## A target formation energy among crystals that contain gallium

Calculations with PET-MAD-S 1.6 in UPET are made, candidate by candidate, to find which of 9 crystals that contain gallium reaches a formation energy of -0.245 eV/atom within 0.020 eV/atom.

The mean atomic mass is already known for each candidate and is listed below.

| candidate | mean atomic mass (u) |
|---|---|
| Al2GaIn2As5 (Cm) | 72.79 |
| AlGa5Sb6 (C222) | 92.18 |
| ScGaN2 (P-4m2) | 35.67 |
| AlGaIn2N4 (R3m) | 47.80 |
| Al3Ga4P7 (R3m) | 41.19 |
| AlGa3In2Sb6 (Pmm2) | 99.70 |
| GaInN2 (Ima2) | 53.14 |
| GaInSbAs (Cm) | 95.31 |
| GaInN2 (P4/mmm) | 53.14 |

A trend is known from earlier results for crystals that contain gallium: a higher mean atomic mass mostly goes with a higher formation energy. It is applied here to guide the choice.

The first candidate is Al2GaIn2As5, with a calculated formation energy of -0.476 eV/atom.

With the result too low, AlGa5Sb6 is calculated next, as its mean atomic mass of 92.18 u is higher. The value obtained is -0.238 eV/atom.

The target of -0.245 eV/atom is met, so this is the crystal that was looked for.